Finding the biaxial strain in the (001) plane that gives ZrCo2Si2 (I4/mmm) a set strain normal to the plane

The question is which biaxial strain in the (001) plane brings the strain normal to the plane of ZrCo2Si2 (I4/mmm) to -2.19 %, within 0.20 %. Each run uses PET-OMAD-S in UPET. Only the settings -3, -1.5, +1.5 and +3 % are available for runs.

The first run, at -1.5 %, gives 1.08 %.
The value so far is too high. Since a crystal that is stretched in a plane usually gets thinner across it, the next run uses +1.5 %, which gives -1.08 %.
On a straight line through the last two points, the target lies at about +3.0 %. A run at the nearest setting, +3 %, gives -2.15 %.
That meets the target of -2.19 % within tolerance. The search stops here, after three runs.